Using PBE in Quantum ESPRESSO 7.5, we calculate the ionisation energy of 14 films with (110) faces that contain oxygen one at a time until one comes to 5.749 eV, within 0.200 eV.

For reference, the table below lists the mean nearest-neighbour distance of every candidate, taken from earlier calculations.

| candidate | crystal structure | film | mean nearest-neighbour distance (Å) |
|---|---|---|---|
| Ta2O5(110) | Cmmm | 11.1 Å | 1.915 |
| Sc2Si2O7(110) | C2/m | 5.1 Å | 1.717 |
| ZnO(110) | zinc blende | 4.9 Å | 1.911 |
| MgO(110) | rock salt | 6.0 Å | 2.011 |
| Ba2ZnMoO6(110) | Fm-3m | 11.6 Å | 2.104 |
| TaAlO4(110) | I4_1md | 9.2 Å | 1.882 |
| V2Cd2O7(110) | C2/m | 5.5 Å | 1.810 |
| CaSeO3(110) | Pnma | 5.2 Å | 1.824 |
| V2Mn2O7(110) | C2/m | 5.1 Å | 1.791 |
| SnSiO4(110) | C222_1 | 10.5 Å | 1.702 |
| LaSO(110) | Cmce | 8.1 Å | 2.212 |
| LiGaO2(110) | P4/mmm | 8.5 Å | 1.972 |
| TiSiO4(110) | I4_1md | 8.8 Å | 1.764 |
| Cs2HgO2(110) | I4/mmm | 6.4 Å | 2.334 |

Among films with (110) faces that contain oxygen, a larger mean nearest-neighbour distance has mostly gone together with a lower ionisation energy in earlier results, and we use this to choose.

Our first choice is LaSO(110). Its ionisation energy is 3.786 eV. To bring the value up, we pick LiGaO2(110), whose mean nearest-neighbour distance of 1.972 Å is smaller. This yields 5.704 eV. This result is within the tolerance of the target value, so the search stops, having needed two runs.